The minimum direct gap of AlB5P6 (Cm) as a function of strain along [100] under uniaxial stress

The target is a minimum direct gap of 1.208 eV for AlB5P6 (Cm), within 0.009 eV. We calculate with PBEsol in PySCF to locate the strain along [100] under uniaxial stress that gives it. We take the crystal structures as relaxed with PBE and do not relax them again. Runs are available at -1.6, -0.8, 0, +0.8 and +1.6 % and at no other setting.

The first run, at 0 %, gives 1.299 eV.

Since the value exceeds the target and one run gives no direction, we add a run at +1.6 %. It returns 1.394 eV.

A straight line through the two latest points meets the target near -1.53 %. At -1.6 %, the closest available setting, we obtain 1.213 eV.

The result lies within the tolerance, which ends the search after three runs.

We collect all runs in the following table, in the order in which they are made.

| strain (%) | minimum direct gap (eV) |
|---|---|
| 0 | 1.299 |
| 1.6 | 1.394 |
| -1.6 | 1.213 |